## Determination of the share of N replaced by P giving a set lattice parameter c for TiTaN2 (P4/mmm)

For TiTaN2 (P4/mmm), which share of N replaced by P gives a lattice parameter c of 4.6537 Å within 0.0300 Å? Calculations with SevenNet-0 in SevenNet decide. The admissible settings are 0, 25, 50, 75 and 100 %, and no others.

The first run is at 25 % and gives 4.5592 Å.

Below the target, with no direction known from a single run. Run 2, at 50 %: 4.6639 Å.

This is close enough to the target, and the search ends here after two runs.